The aim here is to find the share of In replaced by Sc at which the density of In2O3 (C2/m) comes to 7.461 g/cm³, within 0.200 g/cm³. Each step is a PBEsol calculation run in the unnamed plane-wave code. Since calculations could be done at 0, 33.3, 66.7, 83.3 and 100 % only, the question must be answered among these values.

The first run, at 100 %, gives 4.200 g/cm³. Starting from the end of the range gave a value that was too low. That leaves settings on one side only. With 83.3 % the result is 4.794 g/cm³.

From a straight line through the two latest points, the target should lie at roughly 8 %. A run at 0 %, the nearest setting to this, yields 7.527 g/cm³. The result is therefore acceptable and no further runs are needed.